To find which of 11 crystals of four elements had an effective electron mass of 0.357 mₑ (tolerance 0.020 mₑ), I calculated the effective electron mass candidate by candidate using GPAW with LDA. All structures had been relaxed with PBEsol first, and the calculations here were done on those. I started from the band gap values that earlier calculations had produced for the candidates:

```json
[
  {"candidate": "MgZnAl4O8 (F-43m)", "band gap (eV)": 4.447},
  {"candidate": "TiSnPb2S6 (Amm2)", "band gap (eV)": 0.937},
  {"candidate": "AlCd2AgTe4 (I-42m)", "band gap (eV)": 0.726},
  {"candidate": "CaMgAl4O8 (F-43m)", "band gap (eV)": 4.427},
  {"candidate": "Mg2SiGeO6 (R3)", "band gap (eV)": 4.630},
  {"candidate": "Cs2AgAsCl6 (Fm-3m)", "band gap (eV)": 0.971},
  {"candidate": "Zn2CdHgTe4 (P-42m)", "band gap (eV)": 0.321},
  {"candidate": "ZnBe3Se2S2 (P3m1)", "band gap (eV)": 3.144},
  {"candidate": "Mg7CdTe2S6 (P3m1)", "band gap (eV)": 0.603},
  {"candidate": "BaHfAl2O6 (P4/mmm)", "band gap (eV)": 1.978},
  {"candidate": "BaSrHf2O6 (Imm2)", "band gap (eV)": 3.797}
]
```

I relied on a trend seen in earlier results for crystals of four elements: a larger band gap mostly came with a larger effective electron mass.

The first candidate was AlCd2AgTe4, and its effective electron mass came out as 0.069 mₑ. Since the value was too low, I went for ZnBe3Se2S2, with a larger band gap of 3.144 eV. It came out at 0.267 mₑ. From a linear estimate based on the last two results, the target corresponded to a band gap of roughly 4.243 eV. The closest remaining candidate was CaMgAl4O8, at 4.427 eV, which gave 0.368 mₑ. Since that was close enough to 0.357 mₑ, this crystal was the one sought.